Our question is which of 10 sheets that contain antimony has a minimum direct gap of 0.39 eV, allowing a tolerance of 0.04 eV. We calculate the minimum direct gap with rVV10 in the unnamed plane-wave code, one candidate after another. We can draw on earlier calculations here, since they give the mean nearest-neighbour distance of every candidate. The table that follows summarizes them.

```
candidate                     form  mean nearest-neighbour distance (Å)
SnSb2Te4                  2 layers                                 3.11
SiSbTe3               single layer                                 2.63
SbSe2                     2 layers                                 2.57
SnBiSbTe4     parallel, Te over Bi                                 3.13
ScSbTe2Se                 2 layers                                 2.89
ScBiSb2Te6            single layer                                 3.00
In2Bi2Sb2Te9          single layer                                 3.03
SnBiSbS4                  2 layers                                 2.82
InSbS                 single layer                                 2.67
BiSb5Te6Se3               2 layers                                 3.04
```

A helpful pattern comes from earlier results for sheets that contain antimony: when the mean nearest-neighbour distance is larger, the minimum direct gap is mostly smaller. We use this to decide where to look.

We begin with SnBiSbS4, whose minimum direct gap comes out as 0.57 eV. To bring the value down toward the target, we pick a crystal with a larger mean nearest-neighbour distance, namely ScSbTe2Se with 2.89 Å. It yields 0.38 eV. That is close enough to 0.39 eV, which makes this crystal the one we wanted. We needed two runs to find it.